The goal is a band gap of 7.036 eV, within 0.200 eV. The candidates are 16 crystals that contain oxygen. We calculate them one after the other with mBJ, using VASP. We did not relax the structures with the same method. The relaxation was done before, with PBE.

We already know the mean atomic mass of all candidates. The table gives it.

```
candidate     structure  mean atomic mass (u)
Rb3KNi2O4          Amm2                  47.7
GeSn3O8            Pmmm                  46.4
Mg2HgO3            Immm                  49.5
ScAl2GaSiO8          Cm                  25.0
MgZn2CdSn2O8         Pm                  45.2
RbCd2BO3F2          R32                  45.2
Hf2SiGeO8          Immm                  48.8
Al2SiO5            Pnnm                  20.3
SiGe3O8              C2                  31.2
Tl3As5O9           P31m                  66.6
ZrHfPb2O6        P4/mmm                  78.0
ScInO3               Cm                  41.6
HfSnO4             Cmmm                  60.2
CsZr2BiO6        P4/mmm                  62.0
BeSO4               I-4                  17.5
Zr2HfTiO8         P-42m                  44.7
```

Earlier results for crystals that contain oxygen show a pattern. Those with a higher mean atomic mass mostly have a smaller band gap. This guides our choice.

1. The search begins with MgZn2CdSn2O8, which gives 2.656 eV.
2. This is too low. So we pick a crystal with a lower mean atomic mass: BeSO4, with 17.5 u. It gives 10.182 eV.
3. A linear estimate from the last two results gives a mean atomic mass of about 29.1 u. Among the crystals left, SiGe3O8 is nearest, at 31.2 u. It gives 6.239 eV.
4. We draw a straight line through the last two results. It points to a mean atomic mass of about 28.4 u. The closest remaining crystal is ScAl2GaSiO8 (25.0 u). Its result is 5.300 eV.
5. With ScAl2GaSiO8, we are further from the target than before. The rule of thumb is not exact, and the mean atomic mass is not the whole story. We continue. To raise the result, a crystal with a lower mean atomic mass is selected: Al2SiO5 (20.3 u). Its calculation yields 7.117 eV.

The search ends here, after five runs. This is the crystal we looked for.